Which of 12 films that contain sodium has a surface energy of 0.274 J/m², within 0.020 J/m²? Candidates are calculated one by one with MACE-MPA-0 in MACE.

The mean nearest-neighbour distance of every candidate is known from earlier calculations and listed below.

| candidate | crystal structure | film | mean nearest-neighbour distance (Å) |
|---|---|---|---|
| Na3ScCl6(010) | P2_1/c | 10.8 Å | 2.553 |
| Na2Li4InSb(10-10) | R-3m | 6.9 Å | 2.874 |
| Na2Te(010) | Pnma | 4.8 Å | 3.014 |
| NaSbO2(001) | C2/c | 6.6 Å | 2.068 |
| NaScSi2O6(001) | C2/c | 7.7 Å | 1.733 |
| Na2SO4(001) | Fddd | 15.6 Å | 1.742 |
| NaLaNi2O4(010) | Amm2 | 7.3 Å | 2.006 |
| Na2LiGaAs2(110) | Cmce | 4.6 Å | 2.640 |
| NaCrSe2(11-20) | R-3m | 3.8 Å | 2.548 |
| NaNbO3(11-20) | R3c | 8.2 Å | 1.976 |
| Na2HgO2(100) | I4/mmm | 5.2 Å | 2.091 |
| Na3In(100) | I4/mmm | 4.8 Å | 3.274 |

In earlier results on films that contain sodium, mean nearest-neighbour distances and surface energies mostly move in opposite directions: a larger mean nearest-neighbour distance, a lower surface energy. That guides the choice.

First up: Na2HgO2(100). Result: 0.589 J/m². To bring the value down, the next candidate has a larger mean nearest-neighbour distance: Na2LiGaAs2(110) (2.640 Å). It returns 0.509 J/m². Above target, so Na2Te(010) is chosen for its larger mean nearest-neighbour distance of 3.014 Å. It yields 0.256 J/m². The search ends here, after three runs. This crystal is the one sought.